Calculations at the GFN1-xTB level in tblite 0.8.0 are used here to find at which biaxial strain in the (0001) plane the in-plane stress of Si7Ge4SnC4 (P3m1) equals -3.19 GPa, within 0.30 GPa. At present, the calculations can be carried out at -1.6, -0.8, +0.8 and +1.6 % only.

The first run, at +1.6 %, gives 3.13 GPa. So far the result is too high. It is known that more stretching needs more tensile stress. Following this, the search moves to +0.8 % and obtains 1.59 GPa. Next, -1.6 % is chosen as the setting nearest to -1.68 %, where a straight line through the last two runs meets the target. It gives -3.20 GPa. Here the result falls within the tolerance around the target -3.19 GPa, and the search ends.